Adjusting biaxial strain in the (010) plane to reach a chosen density in Ti4V3MoN4 (Pmm2)

The density of Ti4V3MoN4 (Pmm2) should come to 5.699 g/cm³ (tolerance 0.030 g/cm³). The biaxial strain in the (010) plane is varied, and each setting is calculated with PBEsol in Quantum ESPRESSO. The available settings are -3, -1.5, 0, +1.5 and +3 %, and no others can be run.

Run 1, at −3 %, yields 6.154 g/cm³.

Stretching a crystal usually lowers its density. With the value too high, that points to 0 % as the next setting. Result: 5.880 g/cm³.

A straight line through the last two runs reaches the target at about +2.0 %. The nearest available setting is +1.5 %, which gives 5.747 g/cm³.

Moving further in the same direction, to +3 %, gives 5.620 g/cm³.

No setting meets the tolerance. The target of 5.699 g/cm³ lies between the results of +1.5 % and +3 %, which are neighbours, but neither is close enough. Closest is +1.5 %, at 5.747 g/cm³. A straight line between the two results reaches the target at about +2.1 %.